The task: find which of 11 crystals of space group C222_1 reaches a Young's modulus of 59.7 GPa, within 5.0 GPa, calculating one candidate at a time with PET-OMAD-S in UPET 0.3.1. The mean nearest-neighbour distance of the candidates, taken from earlier calculations, is listed below.

| candidate | mean nearest-neighbour distance (Å) |
|---|---|
| AlGa2In2Sb5 | 2.693 |
| TiTaSiC3 | 1.958 |
| AlGa2In2N5 | 1.989 |
| Ga2CuPSeS | 2.313 |
| Si3GeC2 | 1.991 |
| MgZnCdS3 | 2.402 |
| Si4GeC | 2.076 |
| Si4GeSn | 2.416 |
| Zn5TeSeS3 | 2.381 |
| In3SbP2 | 2.595 |
| AlGa2AsPN | 2.113 |

In earlier results for crystals of space group C222_1, mean nearest-neighbour distance and Young's modulus mostly move in opposite directions, a larger mean nearest-neighbour distance coming with lower values of Young's modulus. The next candidate is chosen accordingly.

For Ga2CuPSeS, the first candidate, the Young's modulus is 90.7 GPa.

This is above the target. A candidate with a larger mean nearest-neighbour distance should help, and Si4GeSn has one, at 2.416 Å. Its result is 101.9 GPa.

The step to Si4GeSn went away from the target despite the rule of thumb. Since the mean nearest-neighbour distance is not all that counts, the search goes on. To lower the result, we chose In3SbP2, whose mean nearest-neighbour distance is larger (2.595 Å). This gives 66.3 GPa.

A linear estimate from the last two results points to a mean nearest-neighbour distance of about 2.628 Å. The nearest remaining candidate is AlGa2In2Sb5, at 2.693 Å, which gives 59.2 GPa.

The search therefore ends here with the crystal sought.